### A screen of crystals that contain titanium by Fermi velocity

The aim is to find, among 12 crystals that contain titanium, a crystal whose Fermi velocity is 2.232 ×10⁵ m/s to within 0.200 ×10⁵ m/s. Candidates were calculated one after another using RPBE in VASP. The crystal structures used here had previously been relaxed with PBE. The following table gives the previously known mean atomic mass for every candidate.

| candidate | structure | mean atomic mass (u) |
|---|---|---|
| TiSi | Cmmm | 38 |
| Ti2AlAs | Imm2 | 49 |
| TiSi2 | Immm | 35 |
| TiWN2 | P-3m1 | 65 |
| MgTiTlAg | F-43m | 96 |
| ZrTiCS | R3m | 46 |
| TiMoN2 | P3m1 | 43 |
| Ti2AlGa | Pmmm | 48 |
| ZrTiN2 | P4/mmm | 42 |
| TiMo | Cmmm | 72 |
| ZrTiN2 | R-3m | 42 |
| Ti2BrN | P-6m2 | 47 |

For crystals that contain titanium, earlier results indicate that the Fermi velocity is mostly lower where the mean atomic mass is higher. The choice of candidates follows this tendency. For ZrTiCS, the first candidate, the calculated Fermi velocity is 2.976 ×10⁵ m/s. As the result exceeds the target, the search moves to a higher mean atomic mass. The next candidate, Ti2AlAs (49 u), yields 2.363 ×10⁵ m/s. This is the crystal that was looked for, and the search concludes after two runs.